### Finding the pressure that gives Sr2ZrRuO6 (I4/m) a chosen volume per atom

At which pressure does the volume per atom of Sr2ZrRuO6 (I4/m) reach 12.52 Å³, within 0.02 Å³? We answer this with PBEsol calculations in VASP. The setting must come from the list 0, 1.5, 3 and 4.5 GPa, as these are the only values at which a run is possible.

We start the search at 0 GPa, which gives 12.82 Å³. The value so far is too high. Since pressure lowers the volume per atom, the next run moves to 1.5 GPa, which gives 12.71 Å³. From a linear estimate through the last two points, the target lies at about 4.1 GPa. At 4.5 GPa, the closest available setting, the calculation gives 12.51 Å³. With this value inside the tolerance, the search stops. It takes three runs in all.